Searching crystals of the CsCl type for a wanted transverse speed of sound

The task is to find, among 10 crystals of the CsCl type, a crystal whose transverse speed of sound is 2.235 km/s to within 0.070 km/s. The transverse speed of sound is computed with r2SCAN in the unnamed plane-wave code, one crystal after another.

From earlier calculations we have the following values of volume per atom for the candidates.

```
candidate,volume per atom (Å³)
CaPd,21.514
MgAg,18.046
CaAg,25.032
MgAu,17.486
ScCu,16.931
ThP,22.513
InPd,17.436
TiRu,14.418
TaMo,16.623
ScCo,14.878
```

Earlier results for crystals of the CsCl type show that those with a larger volume per atom mostly have a lower transverse speed of sound. We use this to decide which candidate to try next.

1. The first calculation, for ThP, gives 2.025 km/s.
2. As the value falls short of the target, the next candidate is chosen with a smaller volume per atom. This is CaPd (21.514 Å³), which yields 1.961 km/s.
3. Here the trend breaks down: CaPd ends up further from the target. We keep in mind that the volume per atom is only a rough guide and continue. With the value too low, the next choice is MgAg, which has a smaller volume per atom of 18.046 Å³ and gives 2.262 km/s.

The search ends here, since this is the crystal we wanted.